The effective hole mass of crystals that contain aluminium: a targeted search

The question addressed here is which of 15 crystals that contain aluminium reaches an effective hole mass of 2.471 mₑ, allowing a deviation of 0.090 mₑ. Candidates were calculated singly with LAK in VASP. Structural relaxation was carried out beforehand with PBE, and the resulting structures were used without further change. For each candidate, the band gap has already been calculated. These values are collected below.

| candidate | structure | band gap (eV) |
|---|---|---|
| Al3As2P | Imm2 | 2.19 |
| Al4Sb3As | P-43m | 1.26 |
| Al3Ga3AsP5 | Pmm2 | 2.11 |
| ScAlGa2O6 | Cm | 3.59 |
| Al3Ga2AsP4 | R3m | 1.87 |
| Al5AsP4 | R3m | 2.03 |
| YScAl2N4 | Pmm2 | 1.47 |
| Sc4Al2GaN7 | I4mm | 0.95 |
| La2ScAl3O9 | Cmmm | 2.66 |
| Al2Ga3N5 | I-4m2 | 3.16 |
| LuAlN2 | I4_1/amd | 2.09 |
| AlGaSnO5 | P2/m | 2.94 |
| Y2AlGa3In2N8 | Pm | 1.55 |
| Al2Ga3Sb5 | I-4m2 | 0.85 |
| HfAl2SnO6 | P4/mmm | 2.02 |

Earlier results for crystals that contain aluminium show that those with a larger band gap mostly have a larger effective hole mass. This tendency guides the choice of the next candidate.

For Sc4Al2GaN7, the first candidate, the calculated effective hole mass is 0.392 mₑ. The next candidate is La2ScAl3O9, selected for its larger band gap of 2.66 eV, since the previous value was too low. Its result is 0.865 mₑ. The value lies below the target. Al2Ga3N5, whose band gap is larger at 3.16 eV, is therefore calculated next and gives 0.611 mₑ. The result for Al2Ga3N5 does not follow the expected trend and moves away from the target. The band gap is therefore only a partial guide, and further candidates are considered. As the result falls short of the target, the search moves to a larger band gap. The next candidate, ScAlGa2O6 (3.59 eV), yields 2.453 mₑ. Since the value is within the tolerance, this crystal is identified as the one sought, and no further candidates need to be examined.